We ask at which strain along [100] under uniaxial stress the density of W3Mo5 (Cmm2) reaches 13.375 g/cm³, within 0.010 g/cm³. We answer this with EAM calculations in LAMMPS. Calculations are available only at 0, +1.2, +2.4 and +3.6 %.

We start at 0 %. This gives 13.587 g/cm³. The result to date is too high. The next step follows from the fact that stretching a crystal usually lowers its density. Setting +2.4 % gives 13.443 g/cm³. A straight line through the last two runs reaches the target near +3.5 %. The nearest available setting is +3.6 %. It gives 13.374 g/cm³. With this result inside the tolerance, the search stops.

The runs described above are collected below in the order performed.

| strain (%) | density (g/cm³) |
|---|---|
| 0 | 13.587 |
| 2.4 | 13.443 |
| 3.6 | 13.374 |